Mo2TeSe3 (P3m1): setting the density with the biaxial strain in the (0001) plane

At what biaxial strain in the (0001) plane does the density of Mo2TeSe3 (P3m1) come to 7.572 g/cm³, within 0.020 g/cm³? Calculations with PBE+D3(BJ) in GPAW 26.7.0 answer this. The available settings are limited to -3, -2, -1 and 0 %.

We start at −3 % and get 7.814 g/cm³. Our current value is too high, and stretching a crystal usually lowers its density. The search therefore moves to −1 %, which gives 7.568 g/cm³. The result is close enough to the target, so we are done after two runs. An interpolation between the runs puts exactly 7.572 g/cm³ at about −1.03 %.